Among 11 crystals that contain aluminium, one is wanted with a maximum zone-centre phonon frequency without LO shift of 354.58 cm⁻¹, give or take 5.00 cm⁻¹. The maximum zone-centre phonon frequency without LO shift comes from PBEsol calculations in the unnamed plane-wave code, run for one candidate at a time. The mean nearest-neighbour distance of each candidate comes from earlier calculations and is collected in the following table.

```
candidate     structure  mean nearest-neighbour distance (Å)
AlCuSeS      I2_12_12_1                               2.3025
AlCu2Ru           P-3m1                               2.5755
NaAlTe2           I-42d                               2.7355
Al2In2BiAs3          Pm                               2.5325
Ga3AlAs4           P3m1                               2.4492
Sc2Al4FeGe2      I4/mmm                               2.5411
Al3AsP2           P-4m2                               2.3885
Mg2AlAuTe4        I-42m                               2.6804
AlHg2            I4/mmm                               2.9809
Al2Ga3Sb5          Imm2                               2.6493
AlAuS2            I-42d                               2.3201
```

For crystals that contain aluminium, earlier results point to a simple pattern: the mean nearest-neighbour distance and the maximum zone-centre phonon frequency without LO shift tend to move in opposite directions. A larger mean nearest-neighbour distance mostly means a lower maximum zone-centre phonon frequency without LO shift, and the choice follows from that.

Starting with Sc2Al4FeGe2, the calculation gives 398.58 cm⁻¹.

Too high. Moving to a larger mean nearest-neighbour distance, the next choice is Al2Ga3Sb5 (2.6493 Å), which yields 315.07 cm⁻¹.

Drawing a straight line through the two latest results, the target should lie near a mean nearest-neighbour distance of 2.5981 Å. The closest remaining candidate is AlCu2Ru (2.5755 Å), which yields 320.36 cm⁻¹.

Here the search comes to an end. Going by the rule that guided it and the results in hand, the crystal being sought would have a mean nearest-neighbour distance between 2.5411 Å and 2.5755 Å. None of the candidates still untried falls there. For reference, the closest result was 320.36 cm⁻¹, obtained for AlCu2Ru.